Aim: find the biaxial strain in the (001) plane at which Rh (fcc) has a volume per atom of 13.40 Å³, within 0.02 Å³, using r2SCAN in the unnamed plane-wave code. We can run at -3, -2, -1 and 0 % only.

First run at 0 %: 13.71 Å³. The current result is too high. This points to -1 %, because stretching a crystal usually gives it more volume, and the run at -1 % gives 13.56 Å³. Drawing a straight line through the last two results puts the target near -2.1 %. The closest available setting is -2 %, which gives 13.41 Å³. This is within tolerance of the target, so the search ends.

In order of execution, the runs described above were:

```
strain (%)  volume per atom (Å³)
0                          13.71
-1                         13.56
-2                         13.41
```